The question is at which pressure the band gap of BaHfTi2O7 (Imma) reaches 3.004 eV, within 0.005 eV. I answered it with r2SCAN+rVV10 calculations in the unnamed code. Calculations can only be done at 0, 4, 8, 12 and 16 GPa.

The first run, at 4 GPa, gives 3.044 eV.

That is too high, and one run does not show which way to go, so the second run is at 12 GPa. It gives 3.102 eV.

The straight line through the two most recent points crosses the target at about -1.5 GPa. Running at 0 GPa, the nearest option, gives 3.005 eV.

This is close enough to 3.004 eV, and the search ends after three runs.